Thickness of a film with (110) faces required for a target surface energy in PbTe (rock salt)

The question considered is which thickness of a film with (110) faces brings the surface energy of PbTe (rock salt) to 0.33 J/m², with a tolerance of 0.01 J/m². It is answered by r2SCAN+rVV10 calculations in the unnamed plane-wave code. Calculations are available only at the following settings: 4.5, 9, 13.5 and 18.1 Å.

Starting at 18.1 Å, the value obtained is 0.46 J/m². A value that is too high at the outermost setting leaves only one direction open. This was the outcome of the first run, and the search continued with 9 Å, which gave 0.41 J/m². Continuing in the same direction, the calculation at 4.5 Å gives 0.33 J/m². With this result the target of 0.33 J/m² is met within the tolerance, and the search ends.